We want the mean nearest-neighbour distance of TiCu (P4/nmm) to come to 2.6121 Å, give or take 0.0006 Å, and we look for the strain along [100] under uniaxial stress that does this. Each run is a PBE calculation in VASP 6.6.1. Our choice is restricted to -1.6, -0.8, 0, +0.8 and +1.6 %, because these are the only settings at which a run can be done.

The first run, at 0 %, gives 2.6059 Å.

At this point the value is too low. Recall that stretching a crystal usually moves its atoms apart. Following this, we move to +1.6 %, which gives 2.6119 Å.

This is close enough to 2.6121 Å, so the search is complete after two runs.